To find which of 12 crystals of space group F-43m has an effective electron mass of 0.308 mₑ within 0.030 mₑ, candidates are calculated singly with r2SCAN in GPAW. The crystal structures were relaxed beforehand with PBEsol.

For each candidate, the band gap is known from earlier calculations:

| candidate | band gap (eV) |
|---|---|
| SnSiO4 | 3.75 |
| BaSrHfTiO6 | 2.96 |
| SrCaHfGeO6 | 5.30 |
| Al2AsP | 1.77 |
| SrMgFeH6 | 2.11 |
| Li5AsO | 0.90 |
| Li5SbO | 1.29 |
| BaSrZrTiO6 | 2.89 |
| CsCaHfNbO6 | 2.94 |
| KCaZrNbO6 | 2.89 |
| Li5BiO | 0.60 |
| Li5PO | 1.16 |

The choice among crystals of space group F-43m is guided by earlier results. Within crystals of space group F-43m, a larger band gap mostly comes with a larger effective electron mass.

A first calculation for SrCaHfGeO6 yields 0.887 mₑ.

With the value too high, the next candidate is BaSrZrTiO6, with a smaller band gap (2.89 eV). It yields 0.634 mₑ.

The result exceeds the target. Li5SbO, whose band gap is smaller at 1.29 eV, follows and gives 0.187 mₑ.

A linear estimate from the last two results gives a band gap of about 1.72 eV. Of the remaining candidates, Al2AsP (1.77 eV) is closest. It yields 0.317 mₑ.

This crystal satisfies the target, and no further candidates are needed.